Finding the biaxial strain in the (001) plane that gives MgZnF4 (P-42_1m) a set minimum direct gap

Task: find the biaxial strain in the (001) plane at which the minimum direct gap of MgZnF4 (P-42_1m) reaches 4.85 eV within 0.01 eV, using PBE+D3 calculations in CP2K. Structures: relaxed with PBE before these calculations. The calculations can be run at 0, +1, +2 and +3 % and at no other setting.

The run at +1 % comes out at 4.91 eV.

Too high, but which way to go is not yet known. At 0 %: 4.97 eV.

A straight line through the last two runs reaches the target near +2.0 %. The nearest available setting, +2 %, gives 4.85 eV.

The result is close enough to 4.85 eV, so the search is complete after three runs.